## Required strain along [001] under uniaxial stress for a given volume per atom of Ni5Pt (Cmmm)

I need the strain along [001] under uniaxial stress at which Ni5Pt (Cmmm) has a volume per atom of 11.80 Å³, with a tolerance of 0.01 Å³. To find it I ran PBE calculations in VASP at several settings. The settings open to me are -2, -1, 0, +1 and +2 %. Nothing in between can be run.

A first calculation at 0 % yields 11.76 Å³.

Status: the value is too low. From physics, stretching a crystal usually gives it more volume. I therefore ran +1 % next, which returned 11.80 Å³.

The result is within tolerance of the target, so no further runs are needed. Total: two runs.